**The minimum direct gap of crystals that contain tellurium and a search for a chosen value**

The question here was which of the 11 crystals that contain tellurium reaches a minimum direct gap of 0.323 eV to within 0.030 eV. I used vdW-DF-cx in Quantum ESPRESSO and calculated the candidates one after the other. All structures were taken from an earlier relaxation with rev-vdW-DF2.

I started from the known mean atomic mass of the candidates, listed below.

```
candidate    structure  mean atomic mass (u)
GeBi4Te7         P-3m1                 150.1
SnBi2Sb2Te7       P3m1                 139.4
W3MoTe8          P-6m2                 139.0
MoTe2         P6_3/mmc                 117.0
PbBi2Sb2Te7       P3m1                 146.8
WMo3Te8          P-6m2                 124.4
SnBi4Te7         P-3m1                 154.0
Ge2As2Te4S         R3m                  93.1
Pb4TeSe2S           Pm                 143.3
ScGeBiTe4          R3m                 119.6
PbBi4Te7         P-3m1                 161.4
```

My choice was guided by a trend in earlier results for crystals that contain tellurium: those with a higher mean atomic mass mostly have a smaller minimum direct gap. I began the search with GeBi4Te7 and obtained 0.412 eV. This was too high, so I chose a crystal with a higher mean atomic mass next: SnBi4Te7, whose mean atomic mass is 154.0 u. It gave 0.319 eV. I found that SnBi4Te7 reaches 0.319 eV, which meets the target, so the search ended here after two runs.